Using Quantum ESPRESSO with PW91, we search for the share of Mo replaced by W at which AlMo3 (Immm) has a density of states near the Fermi level of 0.635 states/eV per atom, to within 0.005 states/eV per atom. The geometries used here come from an earlier relaxation with r2SCAN. Runs can be done at 0, 33.3, 66.7 and 100 %, but not at any setting in between or beyond.

Our starting point is 0 %, which gives 0.725 states/eV per atom. The value from the first run, taken at one end of the settings, is too high. Settings on one side are all that is left to try. Next comes 33.3 %, giving 0.701 states/eV per atom. The change helped, just not enough, so we push on to 66.7 %. The result there is 0.636 states/eV per atom. That is close enough to the target of 0.635 states/eV per atom, so the search ends after three runs.

Here is the full list of runs, kept in the order in which we made them.

```
share replaced (%)  DOS within 0.4 eV of the Fermi level (states/eV per atom)
0                                                                       0.725
33.3                                                                    0.701
66.7                                                                    0.636
```